# Search over pressure for a target volume per atom of Cu3AuSn4 (P2/m)

For Cu3AuSn4 (P2/m), the question is which pressure gives a volume per atom of 20.64 Å³ within 0.05 Å³. Each run is a PBE calculation in SIESTA 5.4.2. The entries for this crystal cover 0, 1.5, 3 and 4.5 GPa and no other settings.

The search begins at 3 GPa with a result of 19.94 Å³. The last result is too low. As pressure lowers the volume per atom, the next candidate is 1.5 GPa, whose run gives 20.26 Å³. A straight line through the last two runs reaches the target at about -0.3 GPa. The nearest available setting, 0 GPa, gives 20.63 Å³. This satisfies the tolerance. No more settings are tried.